Mean nearest-neighbour distance of Ti8C5 (R-3m) as a function of biaxial strain in the (0001) plane

The biaxial strain in the (0001) plane is sought at which Ti8C5 (R-3m) has a mean nearest-neighbour distance of 2.1025 Å, with a tolerance of 0.0020 Å. Calculations with r2SCAN in VASP 6.6.1 decide the question. The set of permitted settings is restricted to -1.5, 0, +1.5 and +3 %.

A first calculation at 0 % returns 2.1142 Å.
The setting −1.5 % is chosen next, since the value so far is too high and stretching a crystal usually moves its atoms apart. The calculation at −1.5 % gives 2.1011 Å.
The tolerance is met, and no further runs are needed. The search took two runs.